### Tuning the mean nearest-neighbour distance of Co3Ni2Pd5 (P3m1) by pressure

We want the pressure at which Co3Ni2Pd5 (P3m1) has a mean nearest-neighbour distance of 2.5475 Å, to within 0.0010 Å. The runs below use SevenNet-0 in SevenNet 0.13.0. For this question, the choice is limited to 0, 2.5, 5 and 7.5 GPa, since those are the only settings at which runs are possible.

At 0 GPa, the result is 2.5560 Å. At this point the result is too high. It is known that pressure usually brings the atoms closer together. Following that, the next run uses 2.5 GPa, and the value there is 2.5470 Å. That result is close enough to the target, and the search ends. Exactly 2.5475 Å corresponds, by interpolation between the runs, to about 2.36 GPa.